The search covers 12 films with (110) faces that contain platinum, of which one with a maximum atomic spin moment of 2.966 μB, to within 0.100 μB, is required. Each candidate is calculated individually with PBEsol in VASP.

The mean nearest-neighbour distance of each candidate is known from earlier calculations and is listed below.

\begin{tabular}{lrrr}
\hline
candidate & crystal structure & film & mean nearest-neighbour distance (Å) \\
\hline
MnFePt2(110) & – & 8 Å, Mn at the surface & 2.645 \\
MnPtSb(110) & half-Heusler & 8.7 Å & 2.591 \\
MnCoNiPt(110) & Pmm2 & 6.4 Å & 2.465 \\
FeCo2Pt(110) & Pmmm & 8.4 Å & 2.455 \\
Co3PdPt2(110) & – & 11 Å, Pd at the surface & 2.540 \\
FeCoPt2(110) & – & 8 Å, Co at the surface & 2.538 \\
CoNi2Pt3(110) & P4/mmm & 5.7 Å & 2.563 \\
AlCo2Pt(110) & Pmmm & 8.5 Å & 2.487 \\
CoNiPt2(110) & Pmmm & 8.6 Å & 2.557 \\
Co2CuPt(110) & Pmmm & 4.2 Å & 2.450 \\
FeNiPt2(110) & – & 8 Å, Ni at the surface & 2.534 \\
Ni4AuPt(110) & – & 8 Å, Au at the surface & 2.421 \\
\hline
\end{tabular}

Earlier results for films with (110) faces that contain platinum show that those with a larger mean nearest-neighbour distance mostly have a larger maximum atomic spin moment, and this guides the choice of candidates.

The search begins with MnPtSb(110), whose maximum atomic spin moment is calculated to be 3.912 μB.

Since the value exceeds the target, the next candidate should have a smaller mean nearest-neighbour distance. The choice falls on FeNiPt2(110) (2.534 Å), which gives 3.033 μB.

This crystal is therefore the one sought, and the search ends.